The electronic permittivity of crystals that contain titanium: locating a match

Which of 11 crystals that contain titanium has an electronic permittivity of 20.5, within 0.2? We calculate the electronic permittivity one candidate at a time with PBE in Quantum ESPRESSO.

Earlier calculations give the band gap of each candidate, as the following table lists.

```
candidate              band gap (eV)
CaTiO3 (P4mm)                   2.38
Ba2HfTiO6 (Fm-3m)               2.43
La2TiZnO6 (R-3)                 3.11
KNaTiF6 (F-43m)                 4.79
PbTiO3 (R3m)                    2.45
Sr2TiSnO6 (Fm-3m)               3.08
Ba2ZrTiO6 (Amm2)                2.81
TiPtSn (half-Heusler)           0.78
ZrTiO4 (I-4m2)                  2.26
PbTiO3 (I4/mcm)                 1.61
TiZnO3 (R-3)                    3.08
```

Among crystals that contain titanium, a larger band gap mostly goes with a lower electronic permittivity, according to earlier results. This guides our choice of candidates. We start with TiZnO3, which gives 5.8. The value lies below the target, so the next candidate has a smaller band gap: TiPtSn at 0.78 eV, giving 20.6. This meets the target 20.5, so this crystal is the one we look for. The search ends after two runs.